### Crystals of space group P-3m1 that contain oxygen: screening by lattice parameter a

Target: a lattice parameter a of 3.9909 Å (within 0.0300 Å) among 11 crystals of space group P-3m1 that contain oxygen. Candidates are calculated one at a time with LDA using CP2K 2026.2.

Candidates listed with their known mean atomic mass:

| candidate | mean atomic mass (u) |
|---|---|
| La2SO2 | 68.38 |
| ZnCd5O6 | 60.29 |
| Sc2GaInO6 | 37.04 |
| La2O3 | 65.16 |
| Sn2Sb2O5 | 62.33 |
| CaH2O2 | 14.82 |
| Sc2Ge2O5 | 35.02 |
| Ge2Sb2O5 | 52.09 |
| Pb2Sb2O5 | 81.99 |
| CdH2O2 | 29.28 |
| Ga2Ge2O5 | 40.52 |

Earlier results for crystals of space group P-3m1 that contain oxygen show that those with a higher mean atomic mass mostly have a larger lattice parameter a. This trend guides the choice of candidates, and it applies only to crystals of space group P-3m1 that contain oxygen.

Starting with Sc2Ge2O5, the calculated lattice parameter a is 3.2014 Å. The next candidate, La2SO2, has a higher mean atomic mass of 68.38 u and gives 4.0066 Å. The value lies within the tolerance, so this crystal is the answer to the search.